I want to find which of 13 crystals of space group I-4 has a band gap of 7.724 eV, within 0.400 eV. I calculate the band gap one candidate at a time with GLLB-SC in GPAW. I used structures relaxed with PBE as input for these calculations.

I already have the mean atomic mass for all candidates, as follows.

```
candidate   mean atomic mass (u)
ZnCdBi4S8                   90.7
Ti5SiN8                     27.1
Si9Ge                       32.5
Zr5SiN8                     42.6
Si9C                        26.5
BeSO4                       17.5
NaLiB2O4                    14.4
SiGe4SnN8                   39.2
Hf5SiN8                     73.8
Mg2ZnHgTe4                 103.1
ZrHfSi2O8                   37.8
GaPO4                       27.4
LiGeBO4                     22.1
```

The choice is guided by earlier results for crystals of space group I-4, where a higher mean atomic mass has mostly come with a smaller band gap.

Starting with Ti5SiN8, I obtain a band gap of 2.402 eV.

The value falls short, so the next candidate is NaLiB2O4, with the lower mean atomic mass of 14.4 u. I get 10.898 eV.

Going by a straight line through the last two results, the target lies near a mean atomic mass of 19.1 u. The closest remaining candidate is BeSO4, at 17.5 u, which gives 11.312 eV.

The rule of thumb fails for BeSO4: the result moved away from the target. Clearly the mean atomic mass is not all that matters. I keep searching. To bring the value down I go to a higher mean atomic mass: Si9C at 26.5 u gives 1.396 eV.

The last two results define a straight line that reaches the target at a mean atomic mass of about 20.8 u. Of the candidates not yet calculated, LiGeBO4 (22.1 u) is closest, and its result is 7.559 eV.

The result is close enough to 7.724 eV, which makes this the crystal I was after.